The search varies the biaxial strain in the (001) plane until the density of ZrTiO4 (Pmma) matches 4.523 g/cm³ within 0.006 g/cm³, using PBEsol in VASP. Runs are possible at -4.5, -3, -1.5 and 0 % only.

The initial setting is 0 %, and the result is 4.401 g/cm³.

So far the result is too low, and stretching a crystal usually lowers its density. The next run therefore uses -3 % and yields 4.484 g/cm³.

A straight line through the two latest results meets the target near -4.4 %. The closest available setting is -4.5 %, which gives 4.522 g/cm³.

This meets the target of 4.523 g/cm³ within the tolerance, so no further run follows.